The task is to find the strain along [110] under uniaxial stress at which B2AsN (P-4m2) has a volume per atom of 9.513 Å³, within 0.020 Å³. I use PBE calculations in CP2K for it. Keep in mind that the setup allows -3, -1.5, 0, +1.5 and +3 % and nothing else.

The first result, at 0 %, is 9.676 Å³. The value so far is too high. Since stretching a crystal usually gives it more volume, I move to −3 %, which gives 9.501 Å³.

This lies within the tolerance, so I stop the search. By interpolation between the runs, the value would be exactly 9.513 Å³ at about −2.79 %.